### Matching a target band gap within a set of crystals that contain aluminium

Among 10 crystals that contain aluminium, we look for a band gap of 4.2 eV, give or take 0.2 eV. The candidates are calculated one after another using r2SCAN+D3(BJ) in GPAW. Structural relaxation was done in a separate step with PBEsol, ahead of these calculations. The candidates and their mean atomic mass, which is known in advance, are as follows.

| candidate | mean atomic mass (u) |
|---|---|
| Al3As2N (I-4m2) | 40.8 |
| Al2GaN3 (P3m1) | 27.6 |
| BaAlSiH (P3m1) | 48.4 |
| Al4BiAs3 (P3m1) | 67.7 |
| AlGa4InP6 (P3m1) | 50.5 |
| AlGaCu6 (Pmm2) | 59.7 |
| AlIn2AsP2 (I-4m2) | 65.6 |
| Al2Cu (I4/mcm) | 39.2 |
| AlGa3Sb2P2 (Pmm2) | 67.7 |
| AlN (wurtzite) | 20.5 |

In earlier results for crystals that contain aluminium, mean atomic mass and band gap mostly move in opposite directions: a higher mean atomic mass tends to mean a smaller band gap.

For AlGaCu6, the first candidate, we obtain 0.0 eV.

The value falls short, so we look for a lower mean atomic mass. AlN has 20.5 u and gives 4.9 eV.

Drawing a straight line through the two latest results suggests a mean atomic mass of about 26.1 u. The closest remaining candidate is Al2GaN3 (27.6 u), which gives 3.7 eV.

After three runs, the search ends without a match. Judging by the results so far and the rule that guided the search, the crystal we want should have a mean atomic mass between 20.5 u and 27.6 u, but none of the untried candidates falls in that range. The closest result came from Al2GaN3, at 3.7 eV.